The search looks for the share of Te replaced by S that brings the Poisson's ratio of ZnHg2Te3 (Imm2) to 0.320 within 0.002, using PBE calculations in VASP 6.6.1. Each run must use one of the following settings: 0, 33.3, 66.7 and 100 %.

The first run, at 66.7 %, gives 0.335. The value is too high. With only one run the direction is unknown, so the next run probes 0 % and gives 0.317. Since the results at 0 % and 66.7 % bracket the target, 33.3 % is tried next and gives 0.326. Neither of the neighbouring settings 0 % and 33.3 % gives a result within the tolerance, although 0.320 lies between their results. The nearer result is that of 0 %, 0.317. The target would be reached at about 11 % on a straight line between them.

Each run from this workflow appears below, in the sequence in which it was made.

```
share replaced (%)  Poisson's ratio
66.7                          0.335
0                             0.317
33.3                          0.326
```